### Finding the biaxial strain in the (0001) plane that gives TiMoSeS3 (P3m1) a target mean nearest-neighbour distance

We search for the biaxial strain in the (0001) plane that sets the mean nearest-neighbour distance of TiMoSeS3 (P3m1) to 2.435 Å within 0.001 Å. Each run uses rev-vdW-DF2 in VASP. Calculations are available only at -0.75, 0, +0.75 and +1.5 %.

At 0 %, the first calculation yields 2.441 Å. The result to date is too high. The next step follows from the fact that stretching a crystal usually moves its atoms apart. Setting −0.75 % gives 2.435 Å. It matches 2.435 Å within the tolerance. The search ends after two runs.